A screen of bismuth-doped crystals that contain sulfur by substitution energy

Which of 15 bismuth-doped crystals that contain sulfur has a substitution energy of 3.9 eV, within 0.2 eV? The substitution energy is calculated for one candidate at a time. The calculations use rev-vdW-DF2 in VASP 6.6.1.

For each candidate, the distance to the site's neighbours has already been calculated. The values are collected below.

```json
[
  {"candidate": "PtSnS4", "crystal structure": "P3m1", "defect": "Bi-doped, cell of 24 atoms", "mean distance to neighbours (Å)": 2.709},
  {"candidate": "Sn4Se5S3", "crystal structure": "Cm", "defect": "Bi-doped, cell of 24 atoms", "mean distance to neighbours (Å)": 2.804},
  {"candidate": "Ga2SeS", "crystal structure": "P-6m2", "defect": "Bi-doped, cell of 32 atoms", "mean distance to neighbours (Å)": 2.699},
  {"candidate": "WMo3S8", "crystal structure": "Imm2", "defect": "Bi-doped, cell of 24 atoms", "mean distance to neighbours (Å)": 2.633},
  {"candidate": "Ti2SnS6", "crystal structure": "P-31m", "defect": "Bi-doped, cell of 27 atoms", "mean distance to neighbours (Å)": 2.697},
  {"candidate": "TaW3S8", "crystal structure": "Pmm2", "defect": "Bi-doped, cell of 24 atoms", "mean distance to neighbours (Å)": 2.651},
  {"candidate": "ZnPbS2", "crystal structure": "R-3m", "defect": "Bi-doped, −4.5% biaxial strain in the (0001) plane, cell of 32 atoms", "mean distance to neighbours (Å)": 2.594},
  {"candidate": "WMoTe2S2", "crystal structure": "P3m1", "defect": "Bi-doped, cell of 24 atoms", "mean distance to neighbours (Å)": 2.881},
  {"candidate": "WSeS", "crystal structure": "P-6m2", "defect": "Bi-doped, cell of 24 atoms", "mean distance to neighbours (Å)": 2.660},
  {"candidate": "NbW2MoS8", "crystal structure": "Pmm2", "defect": "Bi-doped, cell of 24 atoms", "mean distance to neighbours (Å)": 2.653},
  {"candidate": "GeSb2Te3S", "crystal structure": "R3m", "defect": "Bi-doped, cell of 28 atoms", "mean distance to neighbours (Å)": 3.155},
  {"candidate": "VS2", "crystal structure": "P6_3mc", "defect": "Bi-doped, cell of 24 atoms", "mean distance to neighbours (Å)": 2.617},
  {"candidate": "W2Mo2Te3S5", "crystal structure": "P3m1", "defect": "Bi-doped, cell of 36 atoms", "mean distance to neighbours (Å)": 2.928},
  {"candidate": "NbW3SeS7", "crystal structure": "P3m1", "defect": "Bi-doped, cell of 48 atoms", "mean distance to neighbours (Å)": 3.045},
  {"candidate": "WMoTe3S", "crystal structure": "P-3m1", "defect": "Bi-doped, cell of 36 atoms", "mean distance to neighbours (Å)": 2.883}
]
```

The choice is guided by earlier results. In bismuth-doped crystals that contain sulfur, the distance to the site's neighbours and the substitution energy mostly move in opposite directions. A larger distance to the site's neighbours points to a lower substitution energy.

The search begins with Bi-doped VS2. The substitution energy is 4.8 eV.

The result is above the target. A crystal with a larger distance to the site's neighbours is needed. Bi-doped Ti2SnS6 has a distance to the site's neighbours of 2.697 Å, and it gives 3.9 eV.

This is the crystal we were looking for.